At what share of Li replaced by Hg does LiGaTe2 (R3m) have a lattice parameter a of 4.3812 Å, within 0.0050 Å? This is determined by calculation, using r2SCAN+rVV10 in the unnamed plane-wave code. Only the settings 0, 7.69, 14.29 and 25 % are available for calculation.

At 25 % the result is 4.4344 Å.

Because the first setting was at the edge of the range and its value was too high, the remaining settings all lie in one direction. 7.69 % follows and returns 4.3599 Å.

The last two runs, joined by a straight line, point to about 12.6 %. The run at 14.29 %, the nearest available, gives 4.3836 Å.

The result is within tolerance of the target of 4.3812 Å, and the search closes here.

The runs described above are listed below in the order in which they were carried out.

```json
[
  {"share replaced (%)": 25, "a (Å)": 4.4344},
  {"share replaced (%)": 7.69, "a (Å)": 4.3599},
  {"share replaced (%)": 14.29, "a (Å)": 4.3836}
]
```